### Crystals that contain copper: screening for a target formation energy

Which of 11 crystals that contain copper has a formation energy of -0.5156 eV/atom, within 0.0300 eV/atom? We calculate the formation energy one candidate at a time with PBEsol in GPAW 26.7.0. Below, we list the mean atomic mass of each candidate, available before the search.

| candidate | structure | mean atomic mass (u) |
|---|---|---|
| MgCu2Te3 | P3m1 | 89 |
| YCuSe2 | P2_1/c | 78 |
| Al4CuRu | I422 | 45 |
| LiYCu4 | F-43m | 58 |
| CoCu4O5 | P3m1 | 39 |
| MnAl5Co2CuPt | Pm | 57 |
| CuAu2Sn | Pmm2 | 144 |
| CuBiO2 | Pnma | 76 |
| Cu8Sb3As | P4mm | 79 |
| LiInCuAu | F-43m | 96 |
| LaCu2 | P6/mmm | 89 |

For crystals that contain copper, earlier results show that the formation energy mostly rises with the mean atomic mass, with a higher mean atomic mass giving a higher formation energy. This steers the search. Our first calculation, for CuAu2Sn, yields a formation energy of -0.0520 eV/atom. We are above the target and move to a lower mean atomic mass: LiInCuAu, at 96 u, yields -0.2999 eV/atom. By linear estimate from the last two results, the target lies near a mean atomic mass of 54 u. The closest remaining candidate, MnAl5Co2CuPt at 57 u, gives -0.5150 eV/atom. The search ends with MnAl5Co2CuPt, which gives -0.5150 eV/atom and meets the target.